Exercise: find the share of Ga replaced by In for which the band gap of GaN (wurtzite) equals 0.67 eV to within 0.10 eV. We use HSE06, as implemented in the unnamed code. Before these calculations, all structures had been relaxed with r2SCAN. Only the settings 0, 12.5, 50, 75 and 100 % are available for the calculations.

Start with a run at 12.5 %. This gives 2.69 eV. This is too high. One run alone does not tell us which way to go, so we try 75 %. It gives 1.11 eV. From the last two points, a straight line predicts the target at roughly 92 %. We choose 100 %, which is closest. The result is 0.68 eV. The tolerance is met. The search took three runs.